A search among crystals of space group I-4m2 for a chosen Young's modulus

The search covered 10 crystals of space group I-4m2, and the aim was a Young's modulus of 108.0 GPa, within 2.0 GPa. The Young's modulus was obtained for each candidate in turn with PBEsol in VASP.

Earlier calculations had already given the mean nearest-neighbour distance for every candidate. These values are collected below.

| candidate | mean nearest-neighbour distance (Å) |
|---|---|
| TiSi2C3 | 1.915 |
| Si2Sn | 2.487 |
| Al5Sb3As2 | 2.562 |
| Hg3Se2S | 2.610 |
| NbVBi2O8 | 1.881 |
| Be2Cd3Se4S | 2.421 |
| Al4GaSb2As3 | 2.525 |
| Ga3Sb2As | 2.565 |
| In2BSb2P | 2.457 |
| Al5As3P2 | 2.412 |

The selection was guided by earlier results for crystals of space group I-4m2, in which the Young's modulus was mostly lower where the mean nearest-neighbour distance was larger.

Starting with Ga3Sb2As, the calculation gave 82.6 GPa. As the value was below the target, Be2Cd3Se4S was calculated next, having a smaller mean nearest-neighbour distance, 2.421 Å. It gave 60.8 GPa. The calculation for Be2Cd3Se4S went against the rule of thumb and led away from the target. Evidently more than the mean nearest-neighbour distance mattered. The search went on. Since the result was too low, the search moved to TiSi2C3, a crystal with a smaller mean nearest-neighbour distance of 1.915 Å. Its value was 215.9 GPa. As the value was above the target, Al5As3P2 was calculated next, having a larger mean nearest-neighbour distance, 2.412 Å. It gave 106.4 GPa. The crystal Al5As3P2 met the target with 106.4 GPa, after four runs.